Among 13 crystals of space group P3m1, a crystal with a minimum direct gap of 3.78 eV, within 0.10 eV, was sought. Candidates were calculated one after another using HSE06 in VASP. The crystal structures had been relaxed with PBE before these calculations. For each candidate, the mean atomic mass was known beforehand:

| candidate | mean atomic mass (u) |
|---|---|
| Sc3AlGa2N6 | 32.1 |
| Y3Sc2InN6 | 46.3 |
| Zn4TeSeS2 | 66.5 |
| ScAlP2 | 33.5 |
| Y3GaN4 | 49.1 |
| Si5Ge3 | 44.8 |
| MgBeO2 | 16.3 |
| Al2InSb2As | 81.2 |
| Mg4TeSeS2 | 46.0 |
| Ga3AlN4 | 36.5 |
| Ga3InAs4 | 78.0 |
| BaSrSnPbO6 | 64.7 |
| Al3AsP2 | 36.3 |

The choice was guided by earlier results for crystals of space group P3m1: in most of them, a higher mean atomic mass came with a smaller minimum direct gap. The first calculation, for BaSrSnPbO6, gave 3.06 eV. Being too low, the value called for a crystal with a lower mean atomic mass. Y3Sc2InN6, at 46.3 u, was chosen and gave 2.10 eV. With Y3Sc2InN6, the value went the wrong way despite the rule of thumb, so mean atomic mass was not the only factor. The search was continued. To bring the value up toward the target, MgBeO2 was taken next for its lower mean atomic mass of 16.3 u. The result was 5.54 eV. A straight line through the last two results gave about 31.6 u for the mean atomic mass at the target. The candidate left closest to this was Sc3AlGa2N6, at 32.1 u, and it gave 3.72 eV. This crystal was within the tolerance of the target, and the search ended after four runs.